The target is a mean nearest-neighbour distance of 2.574 Å for Ge11Sn5 (Pm), within 0.001 Å. The setting to vary is the biaxial strain in the (001) plane. Each run uses PET-OMat-S in UPET 0.3.1. We can run the calculation at -0.8, 0, +0.8 and +1.6 %, and at no other setting.

We start at −0.8 %. The result is 2.554 Å. The value so far is too low. We know that stretching a crystal usually moves its atoms apart. The next setting is therefore +0.8 %. It gives 2.567 Å. Draw a straight line through the last two points. It meets the target near +1.66 %. At +1.6 %, the closest setting, we get 2.574 Å. That lies within the tolerance. The search took three runs.